The runs below search for the strain along [110] under uniaxial stress that gives TaAl2Ir (I-4m2) a Fermi velocity of 3.436 ×10⁵ m/s, allowing 0.006 ×10⁵ m/s either way. They were done with revTPSS in VASP 6.6.1. The geometries were not relaxed with the method used for the values here, but with PBEsol. Within this data set, results can only be looked up at -2.4, -1.2, 0, +1.2 and +2.4 %.

The first run, at +2.4 %, gives 3.423 ×10⁵ m/s. The search started at one end of the available settings. That first value is too low, so the remaining candidates all lie on one side, and +1.2 % comes next. Its result is 3.452 ×10⁵ m/s. The search stops here without a setting that fits. The neighbouring settings +1.2 % and +2.4 % give results on both sides of 3.436 ×10⁵ m/s, but both are outside the tolerance. The closer of the two is +2.4 %, with 3.423 ×10⁵ m/s. A straight line between them suggests about +1.9 % as the point where the target would be met.